Finding the thickness of a film with (10-10) faces that gives InAs (wurtzite) a chosen minimum direct gap

The question is at which thickness of a film with (10-10) faces the minimum direct gap of InAs (wurtzite) reaches 0.31 eV, within 0.05 eV. Calculations with PBE in Quantum ESPRESSO 7.5 answer it. Each run must use one of the settings 3.8, 7.5, 11.3 and 15.1 Å.

Starting at 3.8 Å gives a value of 1.35 eV.

The first setting tried was the outermost one available. The value it produced was too high. Only one direction is left open. The next run uses 7.5 Å and returns 0.78 eV.

The last step fell short. Going on to 11.3 Å gives 0.52 eV.

The value moved toward the target without reaching it. The next setting is 15.1 Å. It yields 0.34 eV.

The result matches the target of 0.31 eV within the tolerance. The search stops after four runs.